# Finding the pressure that gives ZrTa6C7 (R-3m) the wanted density

Using the unnamed code with PBEsol, I searched for the pressure at which the density of ZrTa6C7 (R-3m) comes to 14.03 g/cm³, within 0.03 g/cm³. For this check, the available settings are 0, 4, 8 and 16 GPa, so the answer has to come from one of those.

At 0 GPa the result is 13.40 g/cm³.

Pressure raises the density. Given that the value is too low, 4 GPa is the sensible next setting, and it gives 13.56 g/cm³.

A linear estimate gives about 15.7 GPa. The closest available setting is 16 GPa, with 14.01 g/cm³.

That is within the tolerance, so the search stops here.